The task is to find, among 11 films that contain magnesium, a crystal whose work function is 5.0 eV to within 0.1 eV. Each candidate is calculated separately using VASP with PBEsol. The table below gives the mean nearest-neighbour distance of each candidate, as known from earlier calculations.

```
candidate          crystal structure                     film  mean nearest-neighbour distance (Å)
Mg2AlIn(110)                       –   9 Å, Al at the surface                                 3.03
MgAg(110)                  CsCl type                   11.6 Å                                 2.81
MgSb2(010)                    P2_1/m                    4.0 Å                                 2.78
MgZnAg(001)                        –  10 Å, Zn at the surface                                 2.71
BaMg2Tl(110)                 Heusler                   10.8 Å                                 3.21
CaMg2(10-10)                P6_3/mmc                   10.8 Å                                 3.21
MgSnAs2(11-20)                   R3m                    6.4 Å                                 2.56
MgZnO2(010)                     Cmmm                    7.8 Å                                 1.90
MgMn2GaGe2(001)                    –  13 Å, Ga at the surface                                 2.57
MgFeO2(11-20)                   R-3m                    7.4 Å                                 2.02
Mg3Al4Tl2Cu3(001)                  –  11 Å, Tl at the surface                                 2.60
```

Among films that contain magnesium, earlier results show that a larger mean nearest-neighbour distance mostly goes with a smaller work function. I let this guide which candidate to try.

I started with BaMg2Tl(110). Its work function comes out as 2.4 eV. Since the result is too low, I moved to MgZnO2(010), whose mean nearest-neighbour distance is smaller at 1.90 Å. The result is 5.1 eV. This crystal is the one that matches the target of 5.0 eV, so the search is complete.